The task: find the thickness of a hydrogen-capped film with (110) faces that gives SnC (zinc blende) an electron affinity of 1.71 eV, within 0.05 eV. We calculate with PBE in GPAW 26.7.0. Before these calculations we relax all structures with PBEsol. Only a fixed set of settings is available: 3.6, 5.3, 7.1 and 8.9 Å.

The first run, at 5.3 Å, gives 2.22 eV. This is above the target. We do not yet know the direction, so a second run at 7.1 Å follows. It yields 2.26 eV.

The last step goes the wrong way. We turn to 3.6 Å, on the other side. It gives 1.69 eV. This lies within the tolerance of the target, so the search ends.

Each run from the steps above has one row in the table. The rows follow the order of the runs.

| thickness (Å) | electron affinity (eV) |
|---|---|
| 5.3 | 2.22 |
| 7.1 | 2.26 |
| 3.6 | 1.69 |